The task is to find the pressure that brings the mean nearest-neighbour distance of Hf2TiMoO8 (Pmm2) to 2.0127 Å, within 0.0004 Å. Calculations with MACE-MPA-0 in MACE 0.3.16 answer it. We restrict the search to 0, 4, 8 and 16 GPa, since the setup allows runs at these settings only.

Our first run uses 0 GPa and returns 2.0046 Å. Because the first run starts at the end of the available range and falls short of the target, the search continues only on the remaining side. Setting 8 GPa follows and yields 2.0109 Å. The change goes the right way but does not reach the target yet. A run further on, at 16 GPa, gives 2.0129 Å. The result matches 2.0127 Å within the tolerance, and the search stops after three runs. If we interpolate between the runs, exactly 2.0127 Å falls at about 15.20 GPa.